A search among crystals that contain yttrium for a crystal with a given effective hole mass

This search looks among 13 crystals that contain yttrium for one whose effective hole mass is 2.484 mₑ within 0.080 mₑ, calculating candidates one by one with PBEsol in Quantum ESPRESSO.

The candidates and their band gaps, known from earlier calculations, are listed below.

```
candidate,structure,band gap (eV)
Y2Sc2InN5,C2/m,0.7
Y2AlGaN4,Cm,1.3
YGaN2,P-4m2,0.4
LaYAl2O6,P-3m1,3.5
Y2Si2O7,C2/m,4.8
YGa4BN6,P3m1,1.6
LaYSc2O6,P4/mmm,2.5
KYSe2,R-3m,1.8
YSc3GaInN6,Cm,1.1
Ba3Y2O6,I4/mmm,2.6
K3LaY2Te6,C2/m,1.2
Y6Sc4GaInN12,C2/m,0.4
Y2Sc3In2N7,R3m,0.8
```

For crystals that contain yttrium, earlier results indicate that the effective hole mass is mostly larger where the band gap is larger, and the search made use of this.

Starting with Y2Sc2InN5, the calculated effective hole mass is 0.561 mₑ. To raise the result, we choose a crystal with a larger band gap, LaYAl2O6 at 3.5 eV, which gives 1.692 mₑ. The value falls short of the target, so the next candidate has a larger band gap. This is Y2Si2O7, with 4.8 eV, and it gives 2.489 mₑ. Since this result lies within the tolerance, the crystal is the one sought, and no further candidates were needed.